I went looking among 12 crystals of four elements for one with a minimum direct gap of 4.191 eV (tolerance 0.100 eV), running GPAW 26.7.0 with GLLB-SC on one candidate after another. The atomic positions and cells were taken from a prior PBEsol relaxation.

I already had the mean atomic mass for all of them:

| candidate | mean atomic mass (u) |
|---|---|
| BaSrPI (R3m) | 95.71 |
| ScNbPb2O6 (Amm2) | 64.83 |
| ZrHfSi2O8 (I-4m2) | 37.82 |
| Cd6Te3Se2S (P3m1) | 103.94 |
| Mg2Cd4Te3S3 (P3m1) | 81.44 |
| HfSn3Se2S6 (Cm) | 73.74 |
| Mg2Zn2Se3S (P3m1) | 56.04 |
| Al2Ag2SeS3 (C2) | 55.61 |
| TlPbI2Br (P2_1/m) | 149.06 |
| BaSrTi2O6 (Pmm2) | 41.67 |
| Pb3TeSeS (P3m1) | 143.37 |
| CaZnTeSe (R3m) | 78.01 |

The choice was guided by earlier results on crystals of four elements: those with a higher mean atomic mass mostly have a smaller minimum direct gap. First up was BaSrPI, at 3.158 eV. That was too low. I tried CaZnTeSe next, with a mean atomic mass of 78.01 u, which is lower, and found 2.590 eV. With CaZnTeSe I ended up further from the target, which the rule of thumb didn't predict. Other factors besides mean atomic mass must matter. I kept going. As the last result was too low, the search moved to a lower mean atomic mass and took Al2Ag2SeS3 (55.61 u), giving 3.361 eV. As the last result was too low, the search moved to a lower mean atomic mass and took BaSrTi2O6 (41.67 u), giving 4.165 eV. So this one fits, and I did not need to look further.